A target band gap among crystals of space group Cm

Which of 11 crystals of space group Cm has a band gap of 1.49 eV, within 0.07 eV? To answer this, MS2 calculations are run in VASP on one candidate after another. All structures entering these calculations had previously been relaxed with PBEsol. The known values of the mean atomic mass for the candidates are collected in the following table.

```
candidate	mean atomic mass (u)
CdPbTe2	143.70
CdPbSe2	119.39
Al2GaInO6	33.45
Al6SbAs3P2	47.53
Al3GaIn2N6	38.70
GaInP2	61.62
NbAsP	66.27
MoTeN3F3	40.32
CdPbS2	95.93
NbW3CN3	87.31
HfCrAs4	88.36
```

Earlier results for crystals of space group Cm indicate that a higher mean atomic mass mostly goes together with a smaller band gap. The choice of candidates was based on this.

For CdPbTe2, the first candidate, the band gap is 0.00 eV. Since the result lies below the target, the next candidate should have a lower mean atomic mass. This is NbW3CN3, with 87.31 u, and its calculation gives 0.00 eV. This is too low, so a crystal with a lower mean atomic mass is tried next: Al2GaInO6, whose mean atomic mass is 33.45 u. It gives 2.77 eV. A straight line through the last two results puts the target at a mean atomic mass of about 58.34 u. Of the remaining candidates, GaInP2 comes nearest, with 61.62 u, and it gives 1.52 eV. This crystal is therefore the one that was sought, found after four runs.